A crystal with the wanted cohesive energy among crystals that contain cadmium

Using VASP 6.6.1 with r2SCAN, candidates among 9 crystals that contain cadmium are calculated one by one until one has a cohesive energy of 4.562 eV/atom, within 0.030 eV/atom. Geometries come from an earlier relaxation with HSE06.

Already available for all candidates is the mean atomic mass:

| candidate | mean atomic mass (u) |
|---|---|
| GaCdAsS (R3m) | 72.3 |
| CdSe (zinc blende) | 95.7 |
| AlCdAsS (R3m) | 61.6 |
| MgCdS2 (P3m1) | 50.2 |
| CdS (zinc blende) | 72.2 |
| MgCdS2 (P-4m2) | 50.2 |
| CdCN2 (R-3m) | 38.1 |
| CdS (rock salt) | 72.2 |
| MgCdSe2 (P-4m2) | 73.7 |

For crystals that contain cadmium, earlier results link a higher mean atomic mass with a lower cohesive energy in most cases. Candidates are picked with this in mind.

1. The first calculation, for CdS (zinc blende), gives 2.816 eV/atom.
2. To bring the value up, CdCN2 is chosen (mean atomic mass 38.1 u, lower). Result: 4.576 eV/atom.

It meets the target of 4.562 eV/atom. This is the crystal sought.